### The biaxial strain in the (0001) plane at which Mo2TeSe3 (P3m1) attains a given in-plane stress

For Mo2TeSe3 (P3m1), the aim is an in-plane stress of -2.1 GPa, within 0.3 GPa, by adjusting the biaxial strain in the (0001) plane. Each run is calculated with PET-MAD-S 1.6+D3(BJ) in UPET 0.3.1. No settings other than -1.6, -0.8, +0.8 and +1.6 % were accessible to the calculations.

At -1.6 %, the first run yields -2.7 GPa. The value so far is too low. Since more stretching needs more tensile stress, the next setting is -0.8 %, which gives -1.3 GPa. Between the neighbouring settings -1.6 % and -0.8 % the value passes through the target of -2.1 GPa, but neither result is within the tolerance. Of the two, -1.6 % comes closest, with -2.7 GPa. Interpolating linearly, the target would be reached near -1.26 %.